Among 11 crystals that contain caesium, a crystal is sought whose formation energy equals −1.655 eV/atom, within 0.080 eV/atom. Each candidate is calculated in turn with r2SCAN+D4 in VASP 6.6.1. The following table lists the mean nearest-neighbour distance of each candidate, known from earlier calculations.

\begin{tabular}{lrr}
\hline
candidate & structure & mean nearest-neighbour distance (Å) \\
\hline
CsNO & Amm2 & 1.893 \\
CsCN & Amm2 & 1.867 \\
CsKTe & half-Heusler & 3.728 \\
CsSN & Amm2 & 2.079 \\
CsSeN & Amm2 & 2.173 \\
CsKS & half-Heusler & 3.388 \\
Cs3BiBr6 & Fm-3m & 3.198 \\
Cs3SbBr6 & Fm-3m & 3.154 \\
CsCaIBr2 & Pmma & 3.096 \\
CsKSe & half-Heusler & 3.509 \\
Cs2IBr & P4/mmm & 3.817 \\
\hline
\end{tabular}

Guided by earlier results for crystals that contain caesium, in which a larger mean nearest-neighbour distance mostly came with a lower formation energy, the search picks its candidates accordingly. For the first candidate, CsNO, the formation energy comes out as −0.304 eV/atom. The value is above the target. Moving to a larger mean nearest-neighbour distance, the search turns to Cs3SbBr6 (3.154 Å), which gives −1.627 eV/atom. The result matches the target of −1.655 eV/atom within the tolerance, so this is the crystal that was looked for.